At what pressure does the Fermi velocity of Co2SO (P-6m2) come to 1.863 ×10⁵ m/s, within 0.004 ×10⁵ m/s? To find out, we ran PBE calculations in Quantum ESPRESSO at several settings. Runs are only possible at the following settings: 0, 2.5, 5 and 10 GPa.

Starting from 0 GPa, the result is 1.854 ×10⁵ m/s. The first run used the setting at the very end of the range, and its result came out too low. That leaves only the settings on one side of it, so the next run used 2.5 GPa, which gave 1.875 ×10⁵ m/s. The search ends without a setting that meets the tolerance. The target of 1.863 ×10⁵ m/s lies between the results for the neighbouring settings 0 GPa and 2.5 GPa, but neither comes close enough. The nearer of the two is 0 GPa, with 1.854 ×10⁵ m/s, and a straight line between the two results reaches the target at about 1.1 GPa.